## A search over pressure for a chosen lattice parameter c of ZnTe (wurtzite)

This search concerned the pressure needed for ZnTe (wurtzite) to reach a lattice parameter c of 6.84 Å, within 0.01 Å. The lattice parameter c was calculated with PBEsol, using Quantum ESPRESSO 7.5. The calculations were restricted to the settings 0, 2, 4 and 6 GPa, and no other values were accessible.

The first run, at 0 GPa, gave 7.04 Å. The result up to this point had been too high. As pressure usually shortens the lattice parameters, 2 GPa lay on the side that should correct this, and it gave 6.97 Å. Drawing a straight line through the last two results placed the target near 5.7 GPa. The closest setting available was 6 GPa, and it gave 6.84 Å. That value was close enough to 6.84 Å, and no further runs were made. In total the search took three runs.

All runs described above are listed below in the order in which they were carried out.

\begin{tabular}{lr}
\hline
pressure (GPa) & c (Å) \\
\hline
0 & 7.04 \\
2 & 6.97 \\
6 & 6.84 \\
\hline
\end{tabular}